A screen of crystals that contain zirconium for a chosen formation energy

Among 10 crystals that contain zirconium, the workflow searches for one with a formation energy of -0.62 eV/atom within 0.08 eV/atom. The formation energy is obtained from PBEsol calculations in VASP 6.6.1, one candidate at a time. The following table gives the mean atomic mass of every candidate, which is known in advance.

```
candidate    structure  mean atomic mass (u)
ZrTi2Os3         P-3m1                   126
ZrHfSi2         Pmc2_1                    81
ZrHfV4N6          C2/m                    46
ZrHf3Ti2N6          Pm                    67
Zr3HfZn4O12         R3                    45
ZrTi2MoN4          R3m                    42
ZrTiN2            R-3m                    42
ZrHf2WC4          C2/m                    85
ZrWSiC             R3m                    79
BaSrZrSnO6    P4_2/mmc                    53
```

In earlier results for crystals that contain zirconium, the formation energy mostly rises with the mean atomic mass, so that a higher mean atomic mass goes with a higher formation energy. The candidates are chosen accordingly.

The first calculation is for ZrHf2WC4. Its formation energy comes out as -0.76 eV/atom. Since the value is too low, a candidate with a higher mean atomic mass is chosen next. This is ZrTi2Os3, whose mean atomic mass is 126 u, and its result is -0.61 eV/atom. ZrTi2Os3 meets the target with -0.61 eV/atom, after two runs.